## Strain along [0001] under uniaxial stress needed for the target volume per atom of SrCd2As2 (P-3m1)

At which strain along [0001] under uniaxial stress does the volume per atom of SrCd2As2 (P-3m1) come to 26.41 Å³, within 0.02 Å³? We answer this with TPSS calculations in VASP. The available settings are limited to -0.8, 0, +0.8 and +1.6 %.

At 0 %, the first run gives 26.16 Å³.

It is known that stretching a crystal usually gives it more volume. With the value too low, the next setting is +0.8 %, and it gives 26.28 Å³.

The last two runs, joined by a straight line, point to about +1.67 %. The nearest setting available is +1.6 %, which gives 26.40 Å³.

That lies within tolerance of the target of 26.41 Å³. The search ends after three runs.

The runs described above are collected below in the order they were carried out.

```
strain (%)  volume per atom (Å³)
0                          26.16
0.8                        26.28
1.6                        26.40
```